A target Debye temperature among crystals of space group Cm

The task is to find, among 14 crystals of space group Cm, a crystal whose Debye temperature is 718.0 K to within 20.0 K. I run PET-MAD-S 1.6 calculations in UPET for one candidate after another.

For every candidate I already know the mean atomic mass, as the following table shows.

| candidate | mean atomic mass (u) |
|---|---|
| Sc3GaP4 | 41.1 |
| Si3Ge4Sn3 | 73.1 |
| Ba2Sn2N3F3 | 61.1 |
| AlGa2SbN2 | 52.7 |
| Y3ScGaInN6 | 48.4 |
| Ga2BiN3 | 65.1 |
| NbW2SiGe5 | 94.6 |
| Al2B2PN3 | 18.6 |
| YSc3Al2N6 | 30.1 |
| GaIn3Sb2As2 | 100.9 |
| ScGa5N6 | 39.8 |
| SiGe8Sn | 72.8 |
| Cd2PbTe2Se | 127.7 |
| Si4Ge5Sn2C | 60.4 |

Within crystals of space group Cm, the earlier data show that a higher mean atomic mass usually means a lower Debye temperature. This guides which crystal I look at next. I begin the search with ScGa5N6 and obtain a Debye temperature of 584.4 K. The result lies below the target. Next I take Al2B2PN3, with a lower mean atomic mass of 18.6 u, and obtain 727.7 K. That matches the target of 718.0 K, and I stop after two runs.